PET-OMat-S+D3(BJ) calculations in UPET are used to find the biaxial strain in the (001) plane at which MgSn5O6 (P4mm) has a volume per atom of 17.30 Å³, to within 0.02 Å³. Runs are limited to -0.8, 0, +0.8 and +1.6 %.

Run 1 at 0 % yields 16.99 Å³. The last result is too low, and stretching a crystal usually gives it more volume. The next run therefore uses +0.8 % and gives 17.16 Å³.

A straight line through the last two runs reaches the target at about +1.46 %. Nearest available setting: +1.6 %, giving 17.31 Å³. That is near enough to 17.30 Å³, so the search ends after three runs.